The question here is which of 10 crystals of space group R3m that contain sulfur has a maximum zone-centre phonon frequency without LO shift of 329.0 cm⁻¹, within 7.0 cm⁻¹. The maximum zone-centre phonon frequency without LO shift is calculated with PET-MAD-S 1.6 in UPET 0.3.1, for one candidate at a time.

Previous calculations have already established the volume per atom of the candidates, and these values are listed here.

```
candidate   volume per atom (Å³)
Hg2SnPb2S5                  24.0
MgZn4SeS4                   20.8
Zn5TeSe2S2                  22.6
CdZnS2                      22.4
HgPbSeS                     25.2
CdHgS2                      25.8
Mg2Zn3SeS4                  21.5
AlCuSeS                     20.1
NaBiSeS                     25.5
Zn3Cd5SeS7                  23.5
```

Earlier results for crystals of space group R3m that contain sulfur show that those with a larger volume per atom mostly have a lower maximum zone-centre phonon frequency without LO shift. This guides the choice among the candidates.

A first calculation, for CdHgS2, gives 289.1 cm⁻¹. This is too low, so a crystal with a smaller volume per atom comes next: HgPbSeS, whose volume per atom is 25.2 Å³. It gives 193.2 cm⁻¹. Contrary to the rule of thumb, HgPbSeS takes the result further from the target, which shows that the volume per atom is not the only factor at work. We continue the search all the same. Since the result falls short of the target, we turn to a smaller volume per atom and take CdZnS2, with 22.4 Å³, which gives 329.1 cm⁻¹. The calculation for CdZnS2 gives 329.1 cm⁻¹, which meets the target, so CdZnS2 is the crystal sought.